The runs below search 15 crystals that contain zirconium for one whose transverse speed of sound is 2.1 km/s, allowing 0.1 km/s either way. Each run covers one candidate and uses PET-OMat-S in UPET. Below, the candidates are listed with their mean atomic mass, which did not need to be calculated for the search.

| candidate | mean atomic mass (u) |
|---|---|
| ZrV2C3 (I4/mmm) | 38.2 |
| ZrTiRe4 (P6_3mc) | 147.3 |
| ZrNb3Mo2C3 (P3m1) | 66.4 |
| ZrV2C (Cmcm) | 51.3 |
| ZrTi6PtSi8 (Pm) | 49.9 |
| ZrSnS4 (P-4m2) | 56.4 |
| Zr2SiC3 (Cm) | 41.1 |
| ZrHf3Nb2N6 (P3m1) | 74.7 |
| Zr3HfAl2C2 (P3m1) | 66.3 |
| ZrHfTi2Si8 (Amm2) | 49.2 |
| CaZrCo10 (P6/mmm) | 60.1 |
| ZrTi3Si4Ge4 (C222) | 53.1 |
| Zr2Hf3N5 (R-3m) | 78.8 |
| Zr4NiPd3Sn4 (P-43m) | 101.5 |
| Zr2VCN2 (P3m1) | 45.6 |

Among crystals that contain zirconium, earlier results suggest that the transverse speed of sound mostly falls as the mean atomic mass rises. The search uses this to choose the next candidate.

For the first candidate, Zr2VCN2, the calculation gives 4.7 km/s. To bring the result down, the search picks a crystal with a higher mean atomic mass: ZrTiRe4 (147.3 u). It gives 2.0 km/s. This crystal fits the search, and no further candidates are needed.